Selecting from crystals that contain tungsten by mean nearest-neighbour distance

The target is a mean nearest-neighbour distance of 2.17 Å, with a tolerance of 0.03 Å, among 14 crystals that contain tungsten. Each candidate is calculated in turn with r2SCAN in VASP. The mean atomic mass is already known for every candidate and is listed below.

| candidate | structure | mean atomic mass (u) |
|---|---|---|
| AlWAsC | P3m1 | 74.4 |
| W3Mo4 | C2/m | 133.6 |
| RbWO3 | cubic perovskite | 63.5 |
| Cu5W | R-3c | 83.6 |
| Ir3WO8 | Immm | 74.0 |
| Zr2Ta4WC7 | Cm | 83.9 |
| TaNbW2S8 | Cmm2 | 74.8 |
| Cu3W4 | P6/mmm | 132.3 |
| Nb3W2Mo2 | Fmm2 | 119.8 |
| ZrWSn2Se8 | C2/m | 95.4 |
| TaW5N6 | Pm | 98.7 |
| WMoSi2C4 | P3m1 | 48.0 |
| PtW2 | fluorite | 187.6 |
| WS3 | P6/mmm | 70.0 |

Earlier results for crystals that contain tungsten show that those with a higher mean atomic mass mostly have a larger mean nearest-neighbour distance. This guides the choice of candidates.

The first candidate is ZrWSn2Se8, and its mean nearest-neighbour distance comes out as 2.62 Å. Since the value is above the target, a candidate with a lower mean atomic mass is chosen: WMoSi2C4, at 48.0 u. Its result is 1.92 Å. By a linear estimate from the last two results, the target corresponds to a mean atomic mass of about 64.9 u. Among those left, RbWO3 is nearest with 63.5 u. It gives 2.15 Å. This is the crystal that was looked for, so the search ends here.